The task is to find the biaxial strain in the (0001) plane at which the minimum direct gap of Si3N4 (P31c) reaches 4.90 eV, within 0.02 eV. Calculations with PBEsol in GPAW answer this. Calculations are available only at -2.25, -1.5, -0.75 and 0 %.

At 0 %, the first run gives 4.61 eV. A value that is too low came from the first run. That run used a setting at the end of the range. The remaining candidates all lie on one side. -1.5 % comes next. The result is 4.89 eV. The target of 4.90 eV is reached within the tolerance. The search ends after two runs.